## The thickness of a film with (11-20) faces at which GaInN2 (P3m1) reaches a target mean nearest-neighbour distance

At which thickness of a film with (11-20) faces does the mean nearest-neighbour distance of GaInN2 (P3m1) come to 1.9517 Å? We accept results within 0.0010 Å. The calculations use PET-OMat-S+D3(BJ) in UPET. Only the following settings are possible for the runs: 5, 6.7, 8.4 and 10.1 Å.

At 8.4 Å, the first run gives 1.9714 Å. This is above the target. We cannot yet tell which way to move. A second run at 6.7 Å gives 1.9561 Å.

The last step helped, but it was too small. The next run is at 5 Å, further on. It gives 1.9521 Å. This result is within the tolerance. The search took three runs in total.

Here are all the runs, from first to last.

| thickness (Å) | mean nearest-neighbour distance (Å) |
|---|---|
| 8.4 | 1.9714 |
| 6.7 | 1.9561 |
| 5 | 1.9521 |